The task is to find a crystal with an electron affinity of 3.3 eV, within 0.1 eV. There are 10 films with (0001) faces to choose from. We calculate them one by one with WC in SIESTA. The structures used here come from an earlier relaxation with PBEsol. The table shows the band gap for each candidate. These values come from earlier calculations.

```
candidate      crystal structure             film  band gap (eV)
Y2O3(0001)                  R-3c           10.0 Å          3.053
Al2O3(0001)                 R-3c            6.5 Å          5.268
Cu3AuO2(0001)               R-3m            8.7 Å          0.293
SiO2(0001)                P3_221            9.1 Å          3.773
TiZnO3(0001)                 R-3            4.6 Å          2.870
La2O3(0001)                P-3m1            6.0 Å          4.136
SiGe(0001)                  R-3m  6.4 Å, H-capped          1.505
Lu2O3(0001)                P-3m1            5.7 Å          3.342
Si(0001)                P6_3/mmc  9.5 Å, H-capped          0.791
Ge3N4(0001)               P6_3/m            6.2 Å          1.205
```

Earlier results for films with (0001) faces show a pattern. Those with a larger band gap mostly have a smaller electron affinity. We use this to choose the next candidate.

First we calculate Cu3AuO2(0001). Its electron affinity is 5.2 eV. This lies above the target. So we move to a larger band gap. SiGe(0001) has 1.505 eV and gives 3.2 eV. This is the crystal we want. It took two runs to find it.